**Finding the biaxial strain in the (010) plane at which SnSiO4 (C2) reaches a given volume per atom**

In this exercise we look for the biaxial strain in the (010) plane at which SnSiO4 (C2) has a volume per atom of 17.982 Å³, within 0.040 Å³. The calculations are done with LDA in VASP. Runs are available only at 0, +1, +2 and +3 %, and no intermediate settings may be used.

At 0 %, the starting point, the result is 17.299 Å³. So far the value is too low. Since stretching a crystal usually gives it more volume, the next setting should lie on the side that corrects this, and we therefore try +1 %, which gives 17.529 Å³. A linear estimate from the last two points puts the target at roughly +3.0 %, so the next run is at +3 %, the nearest setting we can use. It yields 18.007 Å³. That is close enough to 17.982 Å³ to meet the tolerance, and the search is therefore finished.